The target is a minimum direct gap of 0.6 eV with a tolerance of 0.1 eV, among 10 crystals that contain chlorine. Calculations use r2SCAN in VASP, one candidate at a time. The geometries come from a prior relaxation with PBE.

Known values of mean atomic mass for all candidates:

```
candidate  structure  mean atomic mass (u)
CsRbClF         P4mm                  68.2
LiCl        wurtzite                  21.2
Na6BrCl5        Cmmm                  32.9
CsRbSnCl6      F-43m                  61.1
CsPbI2Cl        Pmmm                 125.9
Li5Br4Cl      I4/mmm                  39.0
CsGeCl3          R3m                  62.4
Ba2Cl2O         Cmmm                  72.3
Cs2HfWCl6      P-3m1                  84.1
CsClO3        Pmn2_1                  43.3
```

The choice follows a trend from earlier results for crystals that contain chlorine: where the mean atomic mass is higher, the minimum direct gap is mostly smaller.

The first candidate is CsGeCl3, with a minimum direct gap of 2.4 eV.

The result lies above the target. A crystal with a higher mean atomic mass comes next, Cs2HfWCl6 (84.1 u), and gives 0.6 eV.

This crystal is the match, and the search concludes.